Search for a target transverse speed of sound among crystals of space group Cmmm

We search 11 crystals of space group Cmmm for a transverse speed of sound of 1.59 km/s, allowing a tolerance of 0.20 km/s. Each candidate is treated individually with UPET 0.3.1 at the PET-MAD-S 1.6 level.

The mean nearest-neighbour distance of each candidate, known from earlier calculations, is listed below.

| candidate | mean nearest-neighbour distance (Å) |
|---|---|
| Sc5InN6 | 2.2323 |
| Nb2WMo | 2.7870 |
| LuSc2F9 | 2.0248 |
| La3Pb7 | 3.3560 |
| YSc2F9 | 2.0313 |
| TiTaMo4 | 2.7229 |
| YSc4GaN6 | 2.2218 |
| Zn6Te5Se | 2.7613 |
| WMo2O9 | 1.8960 |
| AgMo | 2.6363 |
| In2Ag9Au | 2.9250 |

Among crystals of space group Cmmm, previous calculations indicate that a larger mean nearest-neighbour distance generally accompanies a lower transverse speed of sound, and the selection is made accordingly.

We begin with TiTaMo4, for which the transverse speed of sound comes out as 2.92 km/s. This result is too high, so a crystal with a larger mean nearest-neighbour distance is chosen next: In2Ag9Au, with a mean nearest-neighbour distance of 2.9250 Å. It gives 1.52 km/s. This crystal is therefore the one sought, and the search ends after two runs.